### Tuning the volume per atom of ZrHfTi2O8 (P-4m2) through the biaxial strain in the (110) plane

The task is to find the biaxial strain in the (110) plane at which ZrHfTi2O8 (P-4m2) has a volume per atom of 12.585 Å³. A deviation of 0.010 Å³ is allowed. Each run uses AM05 in SIESTA. Only a fixed set of settings is available. These are -2.4, -1.6, -0.8 and 0 %.

We begin with 0 %. This gives 12.746 Å³. The last result was too high. The next step follows from the fact that stretching a crystal usually gives it more volume. We therefore try -1.6 %. The run gives 12.579 Å³. The result agrees with 12.585 Å³ within the tolerance. The search ends after two runs.